This entry follows a search through 14 films with (110) faces for a work function of 3.914 eV, within 0.040 eV. Each candidate is calculated in turn with PBEsol, using GPAW. Here is the mean nearest-neighbour distance for each candidate, taken from earlier calculations.

```json
[
  {"candidate": "MgSc2Al(110)", "crystal structure": "Heusler", "film": "7.3 Å", "mean nearest-neighbour distance (Å)": 2.93},
  {"candidate": "ScZrGa2(110)", "crystal structure": "Pmmm", "film": "7.2 Å", "mean nearest-neighbour distance (Å)": 2.82},
  {"candidate": "ScAlAg2(110)", "crystal structure": "Heusler", "film": "9.2 Å", "mean nearest-neighbour distance (Å)": 2.78},
  {"candidate": "Ta2AlGa(110)", "crystal structure": "Pmmm", "film": "9.3 Å", "mean nearest-neighbour distance (Å)": 2.76},
  {"candidate": "Ru2SiGe(110)", "crystal structure": "P4/mmm", "film": "4.2 Å", "mean nearest-neighbour distance (Å)": 2.48},
  {"candidate": "MnNi2Sn(110)", "crystal structure": "Heusler", "film": "4.2 Å", "mean nearest-neighbour distance (Å)": 2.48},
  {"candidate": "Cu(110)", "crystal structure": "fcc", "film": "10.1 Å", "mean nearest-neighbour distance (Å)": 2.48},
  {"candidate": "Mn3Sn2Te5(110)", "crystal structure": "–", "film": "10 Å, Sn at the surface", "mean nearest-neighbour distance (Å)": 2.77},
  {"candidate": "Hf(110)", "crystal structure": "fcc", "film": "18.7 Å", "mean nearest-neighbour distance (Å)": 3.06},
  {"candidate": "Hf2Pd(110)", "crystal structure": "I4/mmm", "film": "9.2 Å", "mean nearest-neighbour distance (Å)": 2.76},
  {"candidate": "Al3InCu2(110)", "crystal structure": "Fmm2", "film": "6.5 Å", "mean nearest-neighbour distance (Å)": 2.54},
  {"candidate": "TiAu4(110)", "crystal structure": "I4/m", "film": "9.1 Å", "mean nearest-neighbour distance (Å)": 2.77},
  {"candidate": "TaP(110)", "crystal structure": "I4_1md", "film": "8.2 Å", "mean nearest-neighbour distance (Å)": 2.46},
  {"candidate": "SiSn3(110)", "crystal structure": "I-42d", "film": "5.6 Å", "mean nearest-neighbour distance (Å)": 2.85}
]
```

The choice is guided by earlier results for films with (110) faces, where the work function is mostly smaller when the mean nearest-neighbour distance is larger.

We start with TaP(110), which gives 4.083 eV.

Since that is too high, we pick Al3InCu2(110), whose mean nearest-neighbour distance is larger at 2.54 Å. Its result is 4.446 eV.

With Al3InCu2(110), the result moved away from the target instead of toward it. The mean nearest-neighbour distance isn't all that counts, so we go on with the search. Since that is too high, we pick Mn3Sn2Te5(110), whose mean nearest-neighbour distance is larger at 2.77 Å. Its result is 3.930 eV.

That matches the target of 3.914 eV, so the search ends here.